For CdF2 (fluorite), the question is what biaxial strain in the (001) plane gives a strain normal to the plane of −1.178 %, within 0.100 %. Runs at different settings were calculated in UPET 0.3.1 with PET-OMat-S. No settings other than -1.6, -0.8, +0.8 and +1.6 % can be used in the calculations.

Starting at −1.6 %, the calculated value is 1.263 %. Because a crystal that is stretched in a plane usually gets thinner across it, and the value at this point is too high, it makes sense to move to +0.8 %. This run gave −0.586 %. Following a straight line through the last two points, the target should be reached at about +1.57 %. At +1.6 %, the closest setting available, the result is −1.153 %. With this value inside the tolerance, the search is finished.